### Ge2Bi2Te5 (Cm): finding the biaxial strain in the (001) plane for a given density

Task: determine the biaxial strain in the (001) plane for which the density of Ge2Bi2Te5 (Cm) equals 6.56 g/cm³ to within 0.01 g/cm³, using PET-OMat-S calculations in UPET. Restrict the search to -0.8, 0, +0.8 and +1.6 %, since these are the only settings at which runs can be carried out.

Starting at 0 %, the calculation gives 6.49 g/cm³.

At present the value is too low. It is known that stretching a crystal usually lowers its density, so the search moves to −0.8 %. This gives 6.56 g/cm³.

That is close enough to the target, so we stop here.